**Search among crystals of space group Pna2_1 for a given band gap**

Among 12 crystals of space group Pna2_1, one with a band gap of 5.894 eV, within 0.200 eV, is to be found. Candidates are calculated one at a time with r2SCAN in GPAW 26.7.0.

The candidates, with their known mean atomic mass:

```
candidate	mean atomic mass (u)
CdP2	58
LiGaSe2	59
ZnSnN2	53
MgCl2	32
MgSiN2	20
CdSb2	119
WMoC	97
ZnP2	42
TiWC	81
VWC	82
BeSiN2	16
CdTiO3	42
```

The choice was guided by earlier results for crystals of space group Pna2_1: where the mean atomic mass is higher, the band gap is mostly smaller.

For CdSb2, taken first, the band gap is 0.901 eV. Too low. Next comes ZnSnN2, whose mean atomic mass is lower (53 u). Result: 0.550 eV. Against the rule of thumb, ZnSnN2 moved the result away from the target. Clearly the mean atomic mass is not the only factor, and the search goes on. Since the last value falls short of the target, a candidate with a lower mean atomic mass is chosen. BeSiN2 (16 u) gives 5.835 eV. This crystal meets the target. The search was completed in three runs.